Here the goal is a band gap of 1.59 eV for SiGe3O8 (C2/m), within 0.05 eV, and the setting to vary is share of Ge replaced by Sn. All runs use PBEsol in the unnamed code. Keep in mind that calculations could only be done for 0, 33.3, 66.7 and 100 %.

At 100 %, the first calculation comes out at 1.31 eV. With the first run at the end of the range already too low, the search could only move one way. Running 66.7 % gave 1.56 eV. With that, the target is met within tolerance and no further runs are needed.